Using LDA in VASP, we search 10 crystals that contain iridium for one with a density of states near the Fermi level of 0.33 states/eV per atom, allowing a deviation of 0.04 states/eV per atom. Candidates are calculated one at a time. The structures used here come from an earlier relaxation with PBEsol, not with the method of the present calculations. The table below lists the mean atomic mass of each candidate, which is already known.

| candidate | structure | mean atomic mass (u) |
|---|---|---|
| TiIrO4 | Cmmm | 51 |
| AlIr7 | I4/mmm | 172 |
| RhIrO4 | Cmmm | 60 |
| Mn2IrGe | F-43m | 94 |
| ZrV2IrSi4 | Pm | 62 |
| VIr3 | I4/mmm | 157 |
| ZrNb2IrSi4 | Pm | 73 |
| NiIrSi4 | R-3m | 61 |
| Co3Ir | P-6m2 | 92 |
| CuIr2 | fluorite | 149 |

Earlier results for crystals that contain iridium show that those with a higher mean atomic mass mostly have a higher density of states near the Fermi level. We use this to guide the choice of the next candidate. First, we calculate ZrV2IrSi4. The result is 0.59 states/eV per atom. That is too high. Moving to a lower mean atomic mass, we take TiIrO4, whose mean atomic mass is 51 u. Its result is 0.36 states/eV per atom. The result for TiIrO4 is 0.36 states/eV per atom, which meets the target. This ends the search.